**Finding a target minimum direct gap among crystals that contain aluminium**

Among 13 crystals that contain aluminium, the question is which has a minimum direct gap of 1.75 eV, within 0.09 eV. To answer it, candidates are calculated in turn with PW91 in GPAW 26.7.0. The table below lists the volume per atom of each candidate, taken from earlier calculations.

```
candidate           volume per atom (Å³)
AlP (zinc blende)                   20.9
GaAlSb2 (P-4m2)                     29.9
Al3As2N (I-4m2)                     18.2
SrHfAl2O6 (P4/mmm)                  10.3
Al2HgS4 (spinel)                    20.1
Al2GaP3 (Imm2)                      21.0
GaAlP2 (R3m)                        21.0
Al4SbAs3 (P-43m)                    25.0
AlH3 (R-3c)                          8.5
AlGa3P4 (Pmm2)                      21.1
AlIn2P3 (I-4m2)                     24.3
AlCuS2 (I-42d)                      18.8
AlGaCu2O4 (P-3m1)                   10.9
```

Earlier data on crystals that contain aluminium show a tendency that helps here. Those with a larger volume per atom mostly have a smaller minimum direct gap, and the next candidate is chosen accordingly. The first candidate is AlP, with a minimum direct gap of 3.07 eV. The value is too high. A larger volume per atom should help, so Al4SbAs3 (25.0 Å³) is next. Its result is 0.76 eV. The last two points, on a straight line, reach the target at a volume per atom near 23.2 Å³. The nearest candidate still untried is AlIn2P3 (24.3 Å³), which gives 1.13 eV. That is too low, so the next candidate has a smaller volume per atom: Al2GaP3, with 21.0 Å³. It gives 1.96 eV. Joining the last two results by a straight line, the target falls at a volume per atom of roughly 21.8 Å³. Among those left, AlGa3P4 with 21.1 Å³ is nearest, and its result is 1.70 eV. The search ends with AlGa3P4, whose value of 1.70 eV meets the target of 1.75 eV. It took five runs.